### Finding the share of Cu replaced by Ag that gives CdCu2GeTe4 (Fmm2) a target lattice parameter a

At which share of Cu replaced by Ag does the lattice parameter a of CdCu2GeTe4 (Fmm2) come to 8.6963 Å, within 0.0100 Å? We answer this with calculations using PET-MAD-S 1.6+D3(BJ) in UPET. The setup permits runs at 0, 25, 50, 75 and 100 %. No intermediate or further settings enter the calculation.

Starting at 100 %, we find 8.9038 Å. The value from the first run is too high. That run used an extreme setting, so the search moves to the one side left open and tries 50 %. The result is 8.8742 Å.

The value moves toward the target but falls short, so we go further, to 0 %, and obtain 8.6976 Å. This lies within the tolerance, and the search ends after three runs.